Question: which strain along [100] under uniaxial stress gives PbSbS2Br (C2/m) a volume per atom of 28.29 Å³, within 0.02 Å³? It is answered by runs with r2SCAN+rVV10 in the unnamed plane-wave code. Runs can be done only at -1, 0, +1 and +2 %.

At 0 %, the first run gives 28.19 Å³. So far the result is too low, and stretching a crystal usually gives it more volume. This points to +1 % as the next setting. It gives 28.30 Å³. This is within the tolerance, so the search ends here. Between the runs, an interpolation gives about +0.91 % for exactly 28.29 Å³.